We want to find the pressure at which Si7Ge (Cmm2) has a volume per atom of 23.42 Å³, with a tolerance of 0.06 Å³. To do this, we run GFN1-xTB calculations in tblite at several settings. Keep in mind that the search is limited to the settings 0, 1.5, 3 and 4.5 GPa, because runs can only be carried out at these.

At 3 GPa, the starting point, the calculation yields 22.59 Å³. The result so far is too low. Since pressure lowers the volume per atom, the next setting should lie on the side that corrects this, so we ran 0 GPa, which gave 23.39 Å³. This meets the target within the tolerance, and the search stops here. All together, two runs were made.